Question: at which biaxial strain in the (001) plane does the volume per atom of Si2GeSnO8 (P1) reach 16.490 Å³, within 0.030 Å³? Calculations with PBE in VASP answer it. Runs can be made only at -0.5, 0, +0.5 and +1 %. Settings in between cannot be run.

First run: +1 %, giving 16.690 Å³. Because stretching a crystal usually gives it more volume and the current value is too high, the next setting to try is 0 %. This yields 16.400 Å³. A straight line through the last two runs reaches the target at about +0.31 %. The nearest available setting is +0.5 %. It gives 16.542 Å³. The search ends without a match. The target 16.490 Å³ falls between the results for 0 % and +0.5 %, two neighbouring settings. Neither lies within the tolerance. +0.5 % comes closest, at 16.542 Å³. Linear interpolation puts the target near +0.32 %.